Screening crystals that contain tellurium for a particular effective hole mass

The task is to find, among 13 crystals that contain tellurium, one whose effective hole mass equals 1.62 mₑ to within 0.06 mₑ. Candidates are calculated one after another with PBEsol, using VASP 6.6.1.

For each candidate, the band gap is already known from previous calculations:

| candidate | structure | band gap (eV) |
|---|---|---|
| Zn5Te2S3 | C2 | 1.480 |
| HgPb2Te2Se | P3m1 | 0.548 |
| ZnBeHgTe3 | P3m1 | 0.502 |
| Pb5Te2SeS2 | I4mm | 0.453 |
| Mg2ZnTe3 | I-4m2 | 1.751 |
| TiTe2O6 | P2_1/c | 2.824 |
| LiScTe2 | R3m | 1.264 |
| Al3InCu2Au2Te8 | C2 | 0.445 |
| Cd8Te7Se | Pmm2 | 0.520 |
| Na3VTe4 | P-43m | 1.005 |
| Cd4HgTe5 | Cm | 0.325 |
| ZnGaInTe4 | I-4 | 0.943 |
| Cd6Te4SeS | Cm | 0.510 |

Among crystals that contain tellurium, previous calculations indicate that a larger band gap usually goes with a larger effective hole mass. This trend informs which candidate to examine next.

The search starts with LiScTe2, which gives 1.08 mₑ. The last result lies below the target, which points to a crystal with a larger band gap. Mg2ZnTe3, at 1.751 eV, produces 0.33 mₑ. Here the rule of thumb fails: Mg2ZnTe3 moves the result away from the target, showing that the band gap does not tell the whole story. The search carries on. With the value below the target, TiTe2O6 is chosen for its larger band gap of 2.824 eV. Its result is 1.58 mₑ. The result identifies this crystal as the one sought, which concludes the search.